Calculations with r2SCAN in VASP 6.6.1 are made for one candidate after another, to find which of 16 films that contain indium has a band gap of 0.71 eV within 0.08 eV.

The mean nearest-neighbour distance of every candidate is known from previous calculations and is tabulated as follows.

| candidate | crystal structure | film | mean nearest-neighbour distance (Å) |
|---|---|---|---|
| LiIn(110) | CsCl type | 14.2 Å | 2.968 |
| InAs(110) | zinc blende | 6.4 Å | 2.633 |
| Al3GaIn2As3P3(010) | Cm | 6.1 Å | 2.393 |
| YIn3(111) | Cu3Au type | 10.5 Å | 3.200 |
| AlInAs2(10-10) | P-3m1 | 6.7 Å | 2.653 |
| GaInAsN(11-20) | P3m1 | 3.8 Å | 2.031 |
| Al2GaIn2P5(11-20) | R3m | 6.0 Å | 2.372 |
| InSb(10-10) | wurtzite | 15.9 Å | 2.816 |
| In2AsP(11-20) | R3m | 10.6 Å | 2.571 |
| ScInN2(110) | P4/mmm | 9.1 Å | 2.232 |
| InBSb2(11-20) | P3m1 | 6.1 Å | 2.301 |
| InAlN2(010) | Pna2_1 | 10.0 Å | 1.915 |
| NbInO4(001) | P2/c | 10.3 Å | 1.935 |
| InAg(100) | C2/m | 14.3 Å | 2.897 |
| InN(001) | rock salt | 7.0 Å | 2.314 |
| In3SbAsP(100) | Imm2 | 8.9 Å | 2.624 |

Among films that contain indium, a larger mean nearest-neighbour distance has in earlier results mostly gone with a smaller band gap. The search makes use of this.

For the first candidate, YIn3(111), the band gap is found to be 0.00 eV. As the value is below the target, InAg(100) is tried next, having a smaller mean nearest-neighbour distance (2.897 Å). It yields 0.00 eV. Since the result is too low, In3SbAsP(100) is chosen next for its smaller mean nearest-neighbour distance of 2.624 Å. The result is 0.94 eV. From a straight line through the last two points, a mean nearest-neighbour distance of about 2.691 Å is expected to meet the target. AlInAs2(10-10) comes closest at 2.653 Å and gives 0.00 eV. The result falls short of the target, so the search turns to a smaller mean nearest-neighbour distance. With InAs(110), whose mean nearest-neighbour distance is 2.633 Å, the value is 0.73 eV. This crystal fulfils the requirement. No further candidates are examined.